This entry searches 11 crystals that contain strontium for one with a band gap of 1.79 eV, allowing 0.20 eV. I calculate candidates in turn with LDA, using Elk. Structural relaxation was done beforehand with PBEsol. The following table gives the known mean atomic mass for every candidate.

```
candidate                  mean atomic mass (u)
SrCu5 (P6/mmm)                            67.56
SrHfO3 (cubic perovskite)                 62.82
SrZrPt2Bi2 (R3m)                         164.49
SrZrAl2O6 (P4/mmm)                        32.88
SrCaO2 (P4/mmm)                           39.92
SrF2 (fluorite)                           41.87
Ba3SrS4 (Pm-3m)                           78.48
SrTiO3 (cubic perovskite)                 36.70
SrTl (CsCl type)                         146.00
SrCl2 (fluorite)                          52.84
SrPb3 (Cu3Au type)                       177.30
```

For crystals that contain strontium, earlier results suggest that a higher mean atomic mass mostly goes with a smaller band gap, and the choice of candidates follows this. The calculation for SrCu5, the first candidate, gives 0.00 eV. That is too low, so the next candidate should have a lower mean atomic mass: SrZrAl2O6, with 32.88 u. It gives 1.72 eV. The search is complete after two runs, since this crystal is the one that was looked for.